The aim is to find the biaxial strain in the (001) plane that brings the minimum direct gap of K2PtBr6 (P4/mnc) to 1.28 eV, to within 0.01 eV. Calculations use PBEsol in CP2K. Runs can only be done at 0, +0.75, +1.5 and +2.25 %.

A first run at 0 % returns 1.33 eV. Since the opening run used a limiting setting and its value was too high, only one side is left to try. Running +1.5 % next gives 1.24 eV. Linearly, the last two runs point to about +0.83 %. Running at +0.75 %, the nearest available, yields 1.28 eV. That is close enough to the target of 1.28 eV, and the search stops here.